## Finding the pressure that gives MgAg (CsCl type) a target change in volume per atom

The task is to find the pressure at which MgAg (CsCl type) has a change in volume per atom of -9.964 %, within 0.500 %. Calculations with PET-OMat-S in UPET 0.3.1 provide the answer. You can run the calculation only at 4, 8, 12 and 16 GPa.

The search begins at 16 GPa, which gives -15.692 %. The first value is too low, and the setting behind it already lies at the edge of the range. The remaining candidates all lie on one side, and 12 GPa comes next. It yields -12.963 %. A straight line through the last two runs reaches the target at about 7.6 GPa. The nearest available setting is 8 GPa, which gives -9.651 %. That meets the target within the tolerance. The search ends here, after three runs.